A search is made among 14 crystals of space group I4/mmm that contain iron for a density of 4.499 g/cm³, within 0.400 g/cm³. One candidate at a time is calculated, with PET-OMat-S in UPET 0.3.1.

For guidance, the already known mean atomic mass of every candidate is tabulated below.

```
candidate   mean atomic mass (u)
NaFe2Sb2                      76
FePd4Pt3                     133
GdFe2Ge2                      83
Fe4CoPt3                     108
ZrFe2Sn2                      88
FeCo8Se4S4                    57
ZrFe2Ge2                      70
MnFeNi2Pt4                   126
YAl8Fe4                       41
AlFe2Mo                       59
Al3Fe4                        43
Fe2Ni5Pd                      64
ZrFe2Si2                      52
Al2Fe                         37
```

The choice was guided by earlier results for crystals of space group I4/mmm that contain iron: where the mean atomic mass is higher, the density is mostly higher as well. The search starts with Al3Fe4, for which a density of 5.765 g/cm³ is obtained. Above target, so the next candidate has a lower mean atomic mass: Al2Fe at 37 u, giving 4.765 g/cm³. The target of 4.499 g/cm³ is met by this crystal. The search is complete after two runs.